Searching among crystals of four elements for a crystal with a set formation energy

Goal: one of 11 crystals of four elements with a formation energy of -2.89 eV/atom, within 0.10 eV/atom. Candidates are calculated singly with LDA in VASP.

From earlier calculations I already have the mean nearest-neighbour distance for every candidate:

| candidate | structure | mean nearest-neighbour distance (Å) |
|---|---|---|
| Mg2ZnCd3O6 | Cm | 2.00 |
| Al4GaCuO8 | F-43m | 1.88 |
| Nb2TeSeS2 | P3m1 | 2.55 |
| Sr2ZrTiO6 | I4/m | 2.08 |
| B4Sb2AsP | R3m | 2.06 |
| Cd3BiSbAs2 | P-6m2 | 2.67 |
| ZrHfNi2Sn2 | R3m | 2.59 |
| TiSnPb2O6 | P4mm | 2.04 |
| InCoCuPd | F-43m | 2.60 |
| Ti2NbWO8 | Cm | 1.86 |
| ZrSiGe2O6 | P4/mmm | 1.98 |

In earlier results for crystals of four elements, the formation energy was mostly higher when the mean nearest-neighbour distance was larger. This guides the search. The search begins with Ti2NbWO8. Its formation energy is -3.02 eV/atom. Below the target. A crystal with a larger mean nearest-neighbour distance comes next, Al4GaCuO8 with 1.88 Å, giving -2.89 eV/atom. That matches the target of -2.89 eV/atom within the tolerance, and I stop after two runs.